The search covers 9 crystals that contain molybdenum and looks for a degree of spin polarisation near the Fermi level of 50.2 %, allowing 2.0 %. Candidates are calculated singly with r2SCAN+rVV10, using VASP 6.6.1. Before these calculations, the crystal structures had been relaxed with a different method, rev-vdW-DF2. For all candidates the mean atomic mass is known in advance, as the following table shows.

| candidate | mean atomic mass (u) |
|---|---|
| ZrVMoS6 (P3m1) | 47.8 |
| TiMoTe2S2 (P-6m2) | 77.2 |
| ReMoSe4 (P-6m2) | 99.7 |
| ReMoTe4 (P-6m2) | 132.1 |
| VMoS4 (P-6m2) | 45.9 |
| Mo2GePbTe6 (R3) | 123.7 |
| VMoTe2Se2 (P-6m2) | 93.3 |
| MoSnCl4 (P2/m) | 59.4 |
| MoSn2Se6 (C2/m) | 89.7 |

Since, among crystals that contain molybdenum, the degree of spin polarisation near the Fermi level has mostly been higher where the mean atomic mass is higher, the workflow takes this into account when choosing the next candidate.

Beginning with VMoTe2Se2, the workflow obtains a degree of spin polarisation near the Fermi level of 91.8 %. With the last result too high, VMoS4 is chosen next for its lower mean atomic mass of 45.9 u. Its calculation gives 51.5 %. With this value the crystal meets the requirement, and no further candidates need to be calculated.